## Screening crystals of space group P3m1 for a target band gap

We search 8 crystals of space group P3m1 for a band gap of 0.9 eV, within 0.1 eV, with one MS2 calculation in GPAW per candidate. The table lists the mean nearest-neighbour distance of each candidate from previous calculations.

```
candidate  mean nearest-neighbour distance (Å)
Al2GaSbP2                                2.417
In2AsP                                   2.577
Al2AsP                                   2.397
Ga2AsP                                   2.403
Ge5Sn                                    2.484
BaAlGeH                                  2.150
Al2GaAs3                                 2.460
Cd3Te2Se                                 2.727
```

For crystals of space group P3m1, earlier results indicate that the band gap is mostly smaller where the mean nearest-neighbour distance is larger. This guides the choice.

The first candidate, Ge5Sn, gives 0.0 eV. Since the result is too low, we turn to a smaller mean nearest-neighbour distance and take BaAlGeH (2.150 Å). It gives 0.9 eV. It is thus the crystal sought, identified after two runs.